**Finding the share of Ge replaced by As that gives SiGe3 (P3m1) a chosen lattice parameter a**

This section describes a search: at which share of Ge replaced by As does the lattice parameter a of SiGe3 (P3m1) come to 4.0161 Å, within 0.0020 Å? The calculations were done with PET-OMat-S, using UPET. We can run the calculation at 0, 1.85, 4.17 and 16.67 %, and at no other setting.

Our starting point is 1.85 %, which gives 4.0124 Å.

Since the result is too low and the direction is not yet known, a second run follows at 0 %, giving 4.0100 Å.

From the last two runs, a linear estimate gives about 4.7 %. At 4.17 %, the nearest available setting, the result is 4.0165 Å.

With this result inside the tolerance, the search is complete. It took three runs in total.